The question for Si4Ge3SnC2 (Cm) is at which strain along [001] under uniaxial stress its transverse strain reaches 0.27 %, within 0.04 %. We answer it with PBE calculations in VASP 6.6.1. Only the settings -2, -1, +1 and +2 % are available for runs.

The first run, at -2 %, gives 0.40 %.

Our current value was too high. Physics helps here: a crystal that is stretched in one direction usually shrinks across it. That fixes the side of the next setting, +1 %, and the run there gave -0.20 %.

From a linear estimate through the last two points, the target lies near -1.4 %. We ran the closest available setting, -1 %, and obtained 0.20 %.

Settings -2 % and -1 % sit next to each other and their results enclose the target of 0.27 %. Neither is close enough to count. The nearer one is -1 %, which gave 0.20 %. Drawing a straight line between the two results, the target would be met at roughly -1.4 %.